The aim of this numerical experiment is to find, among 12 ruthenium-doped crystals that contain oxygen, one whose change in volume per atom is -0.799 % within 0.090 %. The change in volume per atom is calculated with MACE-MPA-0 in MACE, one candidate at a time.

Values of the distance to the site's neighbours from earlier calculations are available for all candidates and are listed below.

| candidate | crystal structure | defect | mean distance to neighbours (Å) |
|---|---|---|---|
| LiNbO3 | R-3 | Ru-doped, cell of 40 atoms | 1.999 |
| KNbO3 | R3m | Ru-doped, cell of 35 atoms | 1.917 |
| Al2O3 | R-3c | Ru-doped, cell of 70 atoms | 2.035 |
| NaLiNb2O6 | R3 | Ru-doped, cell of 40 atoms | 1.911 |
| Cu2O | Pn-3m | Ru-doped, cell of 24 atoms | 2.025 |
| K2BiSbO6 | R3 | Ru-doped, cell of 40 atoms | 1.961 |
| LiTaO3 | R3c | Ru-doped, cell of 40 atoms | 1.984 |
| LaTaO4 | Cmc2_1 | Ru-doped, cell of 24 atoms | 1.982 |
| TaNbO5 | Pmc2_1 | Ru-doped, cell of 28 atoms | 1.901 |
| K2TaNbO6 | Fm-3m | Ru-doped, cell of 40 atoms | 1.996 |
| LaAlO3 | R-3c | Ru-doped, cell of 40 atoms | 2.028 |
| TiVAl2O6 | R-3 | Ru-doped, cell of 40 atoms | 2.079 |

For ruthenium-doped crystals that contain oxygen, earlier results indicate that a larger distance to the site's neighbours mostly comes with a larger change in volume per atom, so the next candidate is picked accordingly.

We begin with Ru-doped NaLiNb2O6, and the calculation gives -1.122 %. Since the result lies below the target, we turn to a crystal with a larger distance to the site's neighbours, namely Ru-doped KNbO3 at 1.917 Å. It gives -1.951 %. For Ru-doped KNbO3 the result departs from the target instead of approaching it, so the distance to the site's neighbours cannot be all that matters. The search goes on from here. To raise the value toward the target, a crystal with a larger distance to the site's neighbours is chosen next: Ru-doped LaTaO4, at 1.982 Å, which gives -0.767 %. Since the value falls inside the tolerance, the search ends here with this crystal as the one sought.